The question is at which pressure the band gap of SrTi2PbO6 (Pmm2) reaches 2.562 eV, to within 0.002 eV. We answer it by calculation with PBE+U in Quantum ESPRESSO 7.5. The geometry of each crystal comes from an earlier relaxation with PBE. We should keep in mind that runs can only be made at the following settings: 0, 4, 8, 12 and 16 GPa.

We begin at 0 GPa and obtain 2.807 eV. With the first run at one end of the range and its value too high, there is only one direction left to search. 8 GPa comes next and yields 2.565 eV. The last step went the right way but not far enough, so we go on to 16 GPa. This gives 2.548 eV. The target lies between the results at 8 GPa and 16 GPa, so we try 12 GPa, which lies between them. It gives 2.561 eV. This result is within the tolerance, so the search is finished.